Among 9 crystals that contain lanthanum, we looked for a formation energy of −0.9003 eV/atom to within 0.1000 eV/atom, calculating one candidate at a time with PBEsol in Quantum ESPRESSO. The table below lists the volume per atom of each candidate, taken from earlier calculations.

```
candidate    structure  volume per atom (Å³)
La2MnSnO6         C2/m                13.279
La4SeSO12           C2                13.812
La3Sc       Cu3Au type                31.476
LaAl              Cmcm                28.165
La2AlInO6          R-3                12.311
LaNi4Pd           Cmmm                14.532
LaTiAlGeO6       F-43m                10.977
LaSn2             Cmmm                27.786
La4MgP4O         P-43m                23.846
```

Earlier results for crystals that contain lanthanum showed that those with a larger volume per atom mostly have a higher formation energy. This guided the choice of candidates.

We started with La2AlInO6, which gave −2.9614 eV/atom.

Since the result was too low, we chose LaSn2, with a larger volume per atom (27.786 Å³). Its result was −0.7400 eV/atom.

This was too high, so a crystal with a smaller volume per atom came next: La4MgP4O, whose volume per atom is 23.846 Å³. It gave −1.5450 eV/atom.

No crystal was found. The rule used for the search, together with the results up to that point, placed the required volume per atom between 23.846 Å³ and 27.786 Å³. None of the remaining candidates had a value there. Of the crystals computed, LaSn2 came closest, with −0.7400 eV/atom.